Among 15 films with (110) faces, which one reaches an ionisation energy of 4.5 eV, within 0.1 eV? Candidates are calculated one by one with PBEsol in VASP.

For each candidate, the band gap is available from earlier calculations:

| candidate | crystal structure | film | band gap (eV) |
|---|---|---|---|
| Sn(110) | diamond | 9.2 Å, H-capped | 0.6 |
| NaAgCl2(110) | P4/mmm | 11.0 Å | 1.4 |
| CsBr(110) | CsCl type | 6.0 Å | 4.0 |
| La2YCu3O6(110) | C2/m | 3.6 Å | 1.8 |
| NaF(110) | rock salt | 6.6 Å | 4.9 |
| Lu2Si2O7(110) | C2/m | 15.8 Å | 4.2 |
| Li3ICl2(110) | I4/mmm | 11.0 Å | 4.8 |
| Na2Te(110) | antifluorite | 10.2 Å | 2.1 |
| LiInSe2(110) | I-42d | 8.4 Å | 1.8 |
| AlAs(110) | zinc blende | 14.1 Å | 0.7 |
| SrPbTe2(110) | – | 9 Å, Pb at the surface | 0.8 |
| GaSb(110) | zinc blende | 10.8 Å | 0.4 |
| PbSe(110) | rock salt | 4.3 Å | 1.5 |
| Rb2Se3(110) | Cmc2_1 | 6.2 Å | 1.3 |
| CsF(110) | rock salt | 8.5 Å | 4.4 |

For films with (110) faces, earlier results suggest that a larger band gap usually comes with a higher ionisation energy, so the choice follows that trend.

The first candidate is Lu2Si2O7(110), and its ionisation energy comes out as 6.7 eV. That is too high, so a crystal with a smaller band gap comes next: Sn(110), whose band gap is 0.6 eV. It gives 4.5 eV. This crystal matches 4.5 eV within tolerance, which ends the search.